The aim was to find the biaxial strain in the (100) plane at which In2B2AsP3 (Pmm2) has a strain normal to the plane of 0.607 %, to within 0.100 %, using PBEsol calculations in VASP. Calculations are available only at -1.5, -0.75, +0.75 and +1.5 %, so the answer is limited to these settings.

At +1.5 %, the starting point, the result is -1.665 %. The value so far is too low, and since a crystal that is stretched in a plane usually gets thinner across it, the next run moved to +0.75 %, which gave -0.704 %.

A linear estimate from the last two runs points to about -0.27 %. We used -0.75 %, as near to this as possible, and found 0.592 %. This is within the tolerance, which ends the search after three runs.